PBEsol calculations in Quantum ESPRESSO are used to find at which pressure the band gap of Al2O3 (R-3c) equals 6.121 eV, within 0.020 eV. Calculations can be carried out only at the following settings: 0, 2, 4 and 8 GPa.

A first run at 0 GPa yields 6.030 eV. Because the opening run used the extreme setting and fell short of the target, the remaining options all lie on one side of it. Next in line is 2 GPa, with a result of 6.127 eV. Here the result falls within the tolerance, which concludes the search. By interpolation, the setting for exactly 6.121 eV is about 1.88 GPa.